At which share of O replaced by S does the mean nearest-neighbour distance of LiO (P6_3/mmc) reach 1.83 Å, within 0.02 Å? We answer this with MACE-MPA-0 calculations in MACE. The calculations can be set up for the following settings and no others: 0, 25, 50, 75 and 100 %.

The first run, at 25 %, gives 1.88 Å. This is too high, and one run does not show which way to go. A second run at 0 % gives 1.83 Å. This meets the target of 1.83 Å within the tolerance, and the search stops.